The aim is to find, among 9 crystals that contain nitrogen, one with an effective electron mass of 0.9 mₑ to within 0.1 mₑ. Each candidate is calculated in turn with PW91 in VASP. Before these calculations, all structures were relaxed with a different method, PBEsol.

Earlier calculations already provide the minimum direct gap for every candidate, listed here.

```
candidate  structure  minimum direct gap (eV)
ScAlIn4N6       P3m1                      0.8
ScAl4InN6         Cm                      3.0
ScAlN2           R3m                      3.2
YSc4InN6          Pm                      0.5
Sc4GaInN6         Pm                      1.1
ScAlAsN         P3m1                      1.7
Ti2N2O        Cmc2_1                      2.2
Ge3N4         P6_3/m                      2.0
Sn3N4           P31c                      0.4
```

Candidates are chosen using a trend seen in earlier results for crystals that contain nitrogen. Those with a larger minimum direct gap mostly show a larger effective electron mass.

We begin with ScAlIn4N6, which gives 0.1 mₑ. Since the value is below the target, we turn to Ti2N2O, with a larger minimum direct gap of 2.2 eV. It returns 0.9 mₑ. With this, the crystal that was looked for is found.